For SbAsTe2S (single layer), we look for the biaxial strain in its plane that brings the film height to 6.69 Å, within 0.01 Å. Each run uses PET-OMat-S+D3(BJ) in UPET. The settings we can actually compute are 0, +0.8, +1.6 and +3.2 %, and that is the full list.

We begin with +0.8 %, which gives 6.75 Å.

We need a lower value but can't tell the direction from one run, so we check 0 %. It gives 6.82 Å.

The linear estimate from the last two runs puts the target at about +1.49 %. So we go to +1.6 %, the nearest setting we have, which gives 6.69 Å.

We now hit 6.69 Å within the tolerance, which finishes the search after three runs.